To find which of 13 crystals of space group P-3m1 that contain nitrogen reaches an elastic constant C12 of 174 GPa within 7 GPa, the candidates are calculated in turn with SevenNet-0 in SevenNet. Earlier calculations provide the formation energy for every candidate, as shown in the following table.

| candidate | formation energy (eV/atom) |
|---|---|
| Ti6C5N | −1.08 |
| Zr2VCN2 | −1.14 |
| Ti4Ru2CN | −0.93 |
| Hf3Mo3C2N4 | −0.60 |
| Zr2NbCN2 | −1.21 |
| Ti3CN2 | −1.52 |
| V2CrWN4 | −0.72 |
| Hf2SN2 | −1.81 |
| Sc2BN3 | −0.82 |
| Hf2VCN2 | −1.24 |
| ZrHfW2N4 | −0.85 |
| Ti2VCN2 | −1.25 |
| Hf2SeN2 | −1.71 |

In earlier results for crystals of space group P-3m1 that contain nitrogen, the elastic constant C12 mostly rises with the formation energy, so that a higher formation energy goes with a higher elastic constant C12. The candidates are chosen accordingly. For the first candidate, Hf2VCN2, the calculation gives 227 GPa. The last result exceeds the target, so Ti3CN2 is calculated next, with a lower formation energy of −1.52 eV/atom. It gives 180 GPa. That meets the target of 174 GPa within the tolerance, and the search stops after two runs.